At which biaxial strain in the (010) plane does Pb4Te2SeS (Pmm2) reach a volume per atom of 31.17 Å³, within 0.09 Å³? This is answered with PET-OMAD-S calculations in UPET 0.3.1. Only the settings -1.6, -0.8, 0, +0.8 and +1.6 % are available for calculation.

Starting at 0 %, the result is 30.27 Å³. The last result was too low. The relevant physical fact is that stretching a crystal usually gives it more volume. Accordingly, +0.8 % was chosen next. This run gave 30.72 Å³. From a straight line through the last two results, the target lies at about +1.60 %. The next run is at +1.6 % and gives 31.16 Å³. The deviation from 31.17 Å³ is within the tolerance. In total, the search took three runs.

The runs described above are summarized below in the order in which they were performed.

```json
[
  {"strain (%)": 0, "volume per atom (Å³)": 30.27},
  {"strain (%)": 0.8, "volume per atom (Å³)": 30.72},
  {"strain (%)": 1.6, "volume per atom (Å³)": 31.16}
]
```